The question is which of 16 films that contain tellurium has an electron affinity of 4.393 eV, within 0.060 eV. I calculate the electron affinity for one candidate at a time with PBE in CP2K. The geometries had been relaxed with PBEsol before I ran these calculations.

Before starting, I collect the known band gap of each candidate from earlier calculations in a table.

| candidate | crystal structure | film | band gap (eV) |
|---|---|---|---|
| AgBiTeO(100) | P4/nmm | 8.1 Å | 0.34 |
| TlBiTe2(11-20) | R-3m | 4.5 Å | 0.97 |
| Sb4Te3Se3(010) | C2/m | 6.2 Å | 0.00 |
| CaMgTe2(11-20) | P3m1 | 4.7 Å | 2.23 |
| LiScTe4(001) | P2_1/c | 3.5 Å | 0.15 |
| YAgTe2(100) | P-42_1m | 13.8 Å | 0.88 |
| Bi2Sb2Te5Se(010) | Cm | 8.6 Å | 0.60 |
| GeSnTeSe(010) | Cm | 6.3 Å | 0.51 |
| VSbTe4(100) | Pmn2_1 | 3.6 Å | 0.61 |
| Ge3Te2S(010) | Cm | 4.0 Å | 0.79 |
| GaAuTe2(11-20) | R3m | 8.9 Å | 0.51 |
| Sn2TeSe(11-20) | R-3m | 8.6 Å | 0.53 |
| Cd4Te2SeS(010) | Cm | 11.0 Å | 1.26 |
| CdPb3Te4(100) | C2/m | 21.9 Å | 0.59 |
| Cd5Te2SeS2(11-20) | R3m | 8.7 Å | 1.45 |
| Y2TeO6(10-11) | R-3 | 14.7 Å | 2.80 |

Earlier results for films that contain tellurium show that those with a larger band gap mostly have a smaller electron affinity. I use this to guide the choice of the next candidate.

My first calculation is for Cd4Te2SeS(010). It gives 4.130 eV. Too low. The next candidate has a smaller band gap: YAgTe2(100) (0.88 eV). The result is 4.392 eV. With this crystal the target is met, and I end the search after two runs.